This memo sets out a search among 10 crystals of four elements for a formation energy of -3.673 eV/atom within 0.100 eV/atom, calculating one candidate at a time with LDA in GPAW. Previous calculations provide the mean nearest-neighbour distance for each candidate, as follows.

```
candidate   structure  mean nearest-neighbour distance (Å)
TaWSi2Ge2        P4mm                                 2.64
KLaZr2O6        I-42m                                 2.17
LaYTa2O8           C2                                 1.96
ZrGe2SnO6      P4/mmm                                 2.15
GaSbTeSe2         R3m                                 2.71
Ba2ZrSnO6      P4/mmm                                 2.22
Hf4Si3GeS4      I-42m                                 2.57
SnPbSeS        P4/mmm                                 2.93
TaMoP2Cl2       P-6m2                                 2.46
La2ZrS2N2       P-6m2                                 2.46
```

For crystals of four elements, previous results indicate that the formation energy is mostly higher where the mean nearest-neighbour distance is larger. The choice of the next candidate follows this trend.

We began with TaMoP2Cl2, which gives -0.597 eV/atom. The value exceeds the target. We therefore moved to LaYTa2O8, whose mean nearest-neighbour distance is smaller at 1.96 Å, and obtained -3.613 eV/atom. This crystal fits the target, and the search stops here.